Using PBEsol in VASP, we look for the biaxial strain in the (111) plane at which the maximum zone-centre phonon frequency without LO shift of SiGe3C4 (P-43m) equals 802.3 cm⁻¹ to within 5.0 cm⁻¹. Keep in mind that calculations are available only at -3, -1.5, 0, +1.5 and +3 %, so the answer has to be one of these settings.

A first run at 0 % gives 776.3 cm⁻¹. Too low. To learn which direction helps, we make a second run at +1.5 % and obtain 755.7 cm⁻¹. The linear estimate through the last two runs is about -1.9 %. At -1.5 %, the nearest setting available, the result is 803.9 cm⁻¹. That is close enough to the target of 802.3 cm⁻¹, and the search ends after three runs.